Finding a crystal with a given density among crystals of space group Cm

Among 10 crystals of space group Cm, the one with a density of 4.78 g/cm³ is to be found, to within 0.30 g/cm³. The candidates are calculated one at a time in VASP 6.6.1 with optB88-vdW. Before the search is started, the mean atomic mass is known for every candidate, as shown below.

| candidate | mean atomic mass (u) |
|---|---|
| AlGaW2S8 | 60.07 |
| Hf3W4Si5 | 117.60 |
| Ge7Sn3Pb2 | 106.58 |
| Si2Ge7Sn3 | 76.73 |
| Hg2SeS | 128.05 |
| Co2NiRuSi8 | 41.86 |
| GaTe | 98.66 |
| Pt8Si7Ge | 114.37 |
| InBN2 | 38.41 |
| Ge7Sn3C2 | 74.05 |

For crystals of space group Cm, the mean atomic mass and the density have mostly risen together in earlier results: a higher mean atomic mass went with a higher density. The next candidate is chosen on this basis.

The search is started with Hg2SeS. Its density comes out as 7.40 g/cm³. This result is too high, so a crystal with a lower mean atomic mass is chosen next: GaTe, whose mean atomic mass is 98.66 u. It gives 5.23 g/cm³. A lower mean atomic mass should bring the value down, so Si2Ge7Sn3 is chosen, with 76.73 u. Its result is 4.83 g/cm³. The target, 4.78 g/cm³, is met within the tolerance, so the search ends with this crystal after three runs.